At what biaxial strain in the (001) plane does the volume per atom of CrRh3 (Cu3Au type) come to 14.01 Å³, within 0.03 Å³? This is settled by calculations with MACE-MPA-0 in MACE. No settings other than -2, -1, 0, +1 and +2 % were accessible to the calculations.

At 0 %, the first run yields 13.83 Å³. The result is too low, and because stretching a crystal usually gives it more volume, the search moves to +1 %, where the value is 13.99 Å³. This falls within the tolerance, which concludes the search.